Finding a target density among crystals that contain indium

The goal is to find, among 9 crystals that contain indium, one with a density of 5.49 g/cm³ ± 0.20 g/cm³. Each candidate is calculated with PBEsol in GPAW. The table below lists the known mean atomic mass for every candidate.

```
candidate,structure,mean atomic mass (u)
InCu,P3m1,89.18
InSnBrO3,Pmmm,60.24
GaIn2BAs4,I-4,76.23
Li3In,Fm-3m,33.91
La2In3Pt3,Amm2,150.94
In2CdS4,I-42m,67.18
In3SbAsP,Imm2,95.35
In2CoAuSn6,C2,119.78
ScNbInC,P-6m2,66.17
```

In earlier results for crystals that contain indium, the density is mostly higher where the mean atomic mass is higher. The search relies on this within these crystals.

First, In2CdS4 is calculated, giving a density of 4.49 g/cm³. The value falls short. GaIn2BAs4, with a higher mean atomic mass of 76.23 u, is tried next and gives 5.66 g/cm³. This crystal meets the target of 5.49 g/cm³ within tolerance, so the search stops.